At which strain along [100] under uniaxial stress does the transverse strain of Cu2ZnSnSe4 (I-42m) come to -0.585 %, within 0.060 %? This was determined from PBE calculations performed in VASP 6.6.1. Runs are available at -1.6, -0.8, +0.8 and +1.6 % and at no other settings.

The first calculation, at -1.6 %, gave 0.615 %.

It is known that a crystal that is stretched in one direction usually shrinks across it. With the current value too high, the search moved to -0.8 %, where the result was 0.304 %.

A linear estimate based on the last two runs places the target near +1.49 %. We therefore calculated at +1.6 %, the closest available setting, and obtained -0.601 %.

The result is within the tolerance, and no further runs were needed. In total the search took three runs.

The table below lists all runs described above in the order in which they were carried out.

| strain (%) | transverse strain (%) |
|---|---|
| -1.6 | 0.615 |
| -0.8 | 0.304 |
| 1.6 | -0.601 |